Calculations with PET-OMAD-S in UPET 0.3.1 were used to determine the share of Rb replaced by Li at which the lattice parameter a of RbI (rock salt) reaches 6.8059 Å, within 0.0700 Å. No settings other than 0, 25, 50, 75 and 100 % were considered in the calculations.

A first run is made at 75 %. It gives 6.4778 Å.

This is too low, and the direction cannot be told from one run, so a second run is made at 100 %, giving 5.8984 Å.

A straight line through the last two runs reaches the target at about 61 %. The nearest available setting is 50 %, which gives 6.8292 Å.

This value lies within the tolerance, so the search was concluded after three runs.